**Matching a set net spin moment per atom within crystals that contain molybdenum**

We look among 13 crystals that contain molybdenum for one whose net spin moment per atom is 0.571 μB, to within 0.040 μB. Each candidate is calculated separately with LAK in VASP. Structure relaxation was done separately, with PBEsol.

From earlier calculations, the density of states near the Fermi level of each candidate is already known:

```
candidate	structure	DOS within 0.2 eV of the Fermi level (states/eV per atom)
CrMoN2	R-3m	0.41
TiPt4Mo	F-43m	0.54
Co2Mo	cubic Laves	0.65
MnMoB2O6	R-3	0.24
Fe3Mo3Sn2	R-3m	0.69
MnMo	R-3m	1.12
La2MoN2O2	P-6m2	0.12
Ga2Fe3Mo3	R-3m	0.72
ZrCoMoSi2	I-4m2	0.63
AlCo2Mo	Heusler	0.54
CoRu2Mo	P-6m2	0.87
CaCrMoO6	P312	0.43
MoO2	rutile	0.18
```

For crystals that contain molybdenum, earlier results point one way: a higher density of states near the Fermi level mostly comes with a larger net spin moment per atom. The choice of candidate follows this. First candidate: TiPt4Mo. Its net spin moment per atom comes out at 0.377 μB. Too low, so we go to a higher density of states near the Fermi level: Fe3Mo3Sn2 (0.69 states/eV per atom), which gives 0.816 μB. The last two results, on a straight line, point to a density of states near the Fermi level of about 0.61 states/eV per atom. ZrCoMoSi2 is closest with 0.63 states/eV per atom and gives 0.536 μB. That settles it. This crystal is the one looked for.